# Finding the biaxial strain in the (010) plane that gives Li2NbMnO4 (Imma) a chosen mean nearest-neighbour distance

The aim is to find the biaxial strain in the (010) plane at which the mean nearest-neighbour distance of Li2NbMnO4 (Imma) reaches 2.0916 Å, within 0.0004 Å. Calculations with MACE-MPA-0 in MACE are used to answer this. At settings other than -0.75, 0, +0.75 and +1.5 %, no runs could be done.

The search begins at 0 %, and the result there is 2.0936 Å. Up to this point the value was too high. It is known that stretching a crystal usually moves its atoms apart, so the search moved to -0.75 % and obtained 2.0914 Å. This is within the tolerance, so the search ended after two runs. By interpolation between the runs, exactly 2.0916 Å corresponds to about -0.682 %.